Among 8 crystals that contain fluorine, which one has an effective electron mass of 0.431 mₑ, within 0.009 mₑ? To answer this, we calculate the effective electron mass with r2SCAN+rVV10 in VASP, one candidate after another. Each structure had first been relaxed with a different method, r2SCAN+D3(BJ). Each candidate's minimum direct gap is available from earlier calculations. These values appear in the table that follows.

```
candidate  structure  minimum direct gap (eV)
CF4             C2/c                    10.41
K2CdBr2F2     P4/mmm                     4.02
PbF4          I4/mmm                     2.71
K2CdI2F2      P4/mmm                     3.21
SnF4            C2/c                     3.54
SiF4            C2/c                     8.84
GeF4            C2/c                     6.46
K2CdCl2F2     P4/mmm                     4.71
```

For crystals that contain fluorine, earlier results indicate that the minimum direct gap and the effective electron mass tend to rise together. This informs which candidate to try.

A first calculation, for K2CdCl2F2, gives an effective electron mass of 0.487 mₑ.

Too high. We move to a smaller minimum direct gap and select SnF4, with 3.54 eV. There the value is 0.440 mₑ.

The result matches the target of 0.431 mₑ. This crystal is the one sought.